At what pressure does Ti4CN3 (Pm-3m) reach a volume per atom of 9.628 Å³, within 0.020 Å³? Calculations with PET-MAD-S 1.6 in UPET can answer that, as follows. The set of settings is fixed at 0, 2.5, 5, 7.5 and 10 GPa, and runs outside that set are not possible.

I started at 7.5 GPa, which gives 9.437 Å³. Here it helps to recall that pressure lowers the volume per atom. The value is currently too low, so the next run uses 2.5 GPa and gives 9.616 Å³. This is within tolerance. The answer is 2.5 GPa, with 9.616 Å³ against the target of 9.628 Å³, found in two runs.